Finding the pressure at which GaCuO2 (R-3m) reaches a target band gap

To answer at which pressure the band gap of GaCuO2 (R-3m) reaches 2.27 eV within 0.01 eV, runs with r2SCANh in the unnamed code are carried out. Prior to the calculations reported here, each structure was relaxed with r2SCAN. Within this work, runs are possible at 0, 2.5, 5, 7.5 and 10 GPa and at no other settings.

The first run, at 0 GPa, gives 2.14 eV. Because the opening run already used the outermost setting and came out too low, the search could move in one direction only. The next run used 2.5 GPa, with the result 2.21 eV. Linear estimation from the last two runs gives about 4.6 GPa. Of the available settings, 5 GPa lies nearest, and it yields 2.27 eV. This is within the tolerance, so the search ends here.